Screening crystals that contain rhodium for a target formation energy

The target is a formation energy of −0.289 eV/atom, within 0.020 eV/atom, among 9 crystals that contain rhodium. We evaluate the candidates singly with PBEsol in VASP 6.6.1. The known mean atomic mass of all candidates appears in the table below.

| candidate | mean atomic mass (u) |
|---|---|
| LaRhSb (P-62m) | 121.2 |
| Al4CoNiRh2 (P4/mmm) | 53.9 |
| TiCoRhRu (Pmmm) | 77.7 |
| Al6Ni3Rh2Ru (Pmm2) | 53.7 |
| PtRh3 (Imm2) | 126.0 |
| CeIn3Hg2Rh (P-4m2) | 141.2 |
| Ta2Rh (I4/mcm) | 154.9 |
| RhGe (Pnma) | 87.8 |
| LiPdRhBi (F-43m) | 106.3 |

The search draws on earlier results for crystals that contain rhodium, in which the formation energy is mostly higher where the mean atomic mass is higher.

Our first calculation, on PtRh3, returns 0.051 eV/atom. The result exceeds the target. We therefore pick RhGe, whose mean atomic mass is lower at 87.8 u, and obtain −0.583 eV/atom. A linear estimate from the last two results suggests a mean atomic mass of about 105.5 u. Among those left, LiPdRhBi is closest with 106.3 u. Its result is −0.291 eV/atom. This crystal is the one the search looks for, so it ends here.